### Adjusting biaxial strain in the (001) plane to reach a set minimum direct gap for Sc4InN5 (I4/m)

The biaxial strain in the (001) plane is sought at which Sc4InN5 (I4/m) has a minimum direct gap of 1.32 eV (tolerance 0.01 eV). Runs are done with PBEsol in FLEUR. Prior to these calculations, all structures had been relaxed with r2SCAN. The available settings are limited to -1.5, -0.75, 0, +0.75 and +1.5 %, and no runs are possible in between.

The initial calculation is made at 0 % and returns 1.42 eV. The value exceeds the target. To establish which way to go, a run at +0.75 % follows. It gives 1.46 eV.

A straight line through the last two runs reaches the target at about -1.87 %. The nearest available setting, -1.5 %, gives 1.33 eV. The search ends here, since the result is close enough to the target. Total: three runs.